Pressure as a control on the lattice parameter c of ZnCoPb2S4 (P4/mmm)

The aim is to find the pressure at which ZnCoPb2S4 (P4/mmm) attains a lattice parameter c of 9.5111 Å, to within 0.0200 Å. Calculations with PBEsol in the unnamed plane-wave code provide the answer. We restrict the runs to 0, 1, 2 and 3 GPa, and no intermediate settings are computed.

The search starts at 0 GPa, where the result is 9.8103 Å. The current result is too high, and pressure usually shortens the lattice parameters. The next run therefore uses 1 GPa and yields 9.7017 Å.

A straight line through the last two runs reaches the target at about 2.8 GPa. The nearest available setting is 3 GPa, and it gives 9.5028 Å. With this result inside the tolerance, the search concludes.